The task was to identify which of 14 crystals that contain titanium has a density of states near the Fermi level of 0.08 states/eV per atom within 0.02 states/eV per atom. The density of states near the Fermi level was computed successively for individual candidates with PBEsol in GPAW. The mean nearest-neighbour distance of each candidate, known from earlier calculations, is listed in the following table.

```
candidate           mean nearest-neighbour distance (Å)
HfTi3N4 (P4/mmm)                                 2.0864
TiAl3 (P4/mmm)                                   2.7740
Ti2V2PdSi3 (Pmmm)                                2.5567
TiTaNbC3 (I4mm)                                  2.1644
TiWO5 (Pm)                                       1.8744
TiSiSnC (Pmn2_1)                                 2.1776
TiIrO4 (Cmmm)                                    1.9669
Ti3Sn (Cu3Au type)                               2.9057
TiH2 (fluorite)                                  1.8947
TiPd4Ge (P-6m2)                                  2.5582
Ti3Al3C4 (P3m1)                                  2.0554
HfTiSi4 (Amm2)                                   2.5234
Zr2TiN3 (Immm)                                   2.1961
TiTaCN (R3m)                                     2.1514
```

For crystals that contain titanium, earlier results indicate that the density of states near the Fermi level is mostly higher where the mean nearest-neighbour distance is larger. The search made use of this relation. The search started with TiSiSnC, whose density of states near the Fermi level comes out as 0.58 states/eV per atom. Since the result is too high, TiWO5, whose mean nearest-neighbour distance is smaller at 1.8744 Å, was calculated next, giving 0.09 states/eV per atom. As this value matches the target within the tolerance, the search ends with this crystal, after two runs in total.